Using PBE in CP2K 2026.2, runs at several settings of strain along [001] under uniaxial stress are made until the volume per atom of Ti2WSnS8 (C2/m) lies within 0.03 Å³ of 21.62 Å³. Runs can be done only at -2, -1, 0, +1 and +2 %.

At −2 %, the first run gives 21.21 Å³. Here the value is too low. It is known that stretching a crystal usually gives it more volume, so 0 % is chosen next. The run gives 21.49 Å³. The straight line through the last two points meets the target near +0.9 %. Next, then, is +1 %, with 21.62 Å³. That result is close enough to the target of 21.62 Å³, and the search stops after three runs.